The question is at which thickness of a film with (100) faces the density of states near the Fermi level of PdPt (C2/m) comes to 2.10 states/eV per atom to within 0.01 states/eV per atom. It is answered by calculations with PBE in SIESTA. No setting other than 4.6, 9.1, 13.7 and 18.2 Å can be used in the runs.

At 4.6 Å the first result is 2.22 states/eV per atom. The first run used an end setting of the range and its result was too high, so only settings on one side remain. The next is 13.7 Å, which gives 2.17 states/eV per atom. The change was in the right sense but too small. A run further along, at 18.2 Å, yields 2.10 states/eV per atom. This meets the target of 2.10 states/eV per atom within the tolerance, and the search stops here.